The task is to find the biaxial strain in the (100) plane at which the mean nearest-neighbour distance of HgCdTe2 (P-4m2) reaches 2.838 Å, within 0.001 Å. We answer this with SevenNet-0+D3(BJ) calculations in SevenNet. Calculations are limited to this set: -1, 0, +1 and +2 %.

The first setting is 0 %, which gives 2.831 Å. A value that is too low has to be corrected, and because stretching a crystal usually moves its atoms apart, the correction means going to +1 %. That run gives 2.838 Å. The result lies within the tolerance, which completes the search.